Problem: at which biaxial strain in the (0001) plane does the density of Al2Ga3N5 (R3m) reach 4.910 g/cm³, within 0.009 g/cm³? Calculations with PBEsol in VASP answer this. Only the following settings are available for calculation: -0.75, 0, +0.75 and +1.5 %.

The first run, at 0 %, gives 5.024 g/cm³. The current result is too high. It is known that stretching a crystal usually lowers its density. The search therefore moves to +1.5 %, which yields 4.906 g/cm³. The tolerance is met, so no further run is needed.